This search covers 9 point defects in crystals that contain oxygen. The target substitution energy is 1.04 eV, within 0.10 eV. Candidates are calculated one after the other with PBEsol in the unnamed plane-wave code.

Known values of change in volume per atom from earlier calculations are given in the table for each candidate.

| candidate | crystal structure | defect | change in volume (%) |
|---|---|---|---|
| Ca3SnO | Pm-3m | Ge-doped, cell of 40 atoms | -0.80 |
| MgZnCdO3 | Cm | Li-doped, cell of 36 atoms | -0.56 |
| ScZnAlO4 | R3m | Cu-doped, −3% biaxial strain in the (0001) plane, cell of 28 atoms | 0.19 |
| Y3BiO3 | C2/m | P-doped, cell of 28 atoms | 3.82 |
| ZnO | zinc blende | Cd-doped, cell of 32 atoms | 1.96 |
| Ba2LaNbO6 | C2/m | Sr-doped, cell of 40 atoms | 0.17 |
| MgZn4O5 | I4/mmm | Cu-doped, cell of 50 atoms | -0.08 |
| LiOsO3 | R-3c | Ni-doped, cell of 40 atoms | 0.58 |
| Ba2In2O5 | Ima2 | Pb-doped, cell of 36 atoms | 2.02 |

Guide for the search: in earlier results for point defects in crystals that contain oxygen, the substitution energy is mostly higher where the change in volume per atom is larger. Cu-doped MgZn4O5 is calculated first. The substitution energy is 2.21 eV. Above the target. Next candidate: Ge-doped Ca3SnO, with a smaller change in volume per atom of -0.80 %. Result: 0.40 eV. A straight line through the last two results puts the target at a change in volume per atom of about -0.55 %. Closest among those left is Li-doped MgZnCdO3 (-0.56 %), which gives 0.99 eV. It meets the target of 1.04 eV within the tolerance. The search stops after three runs.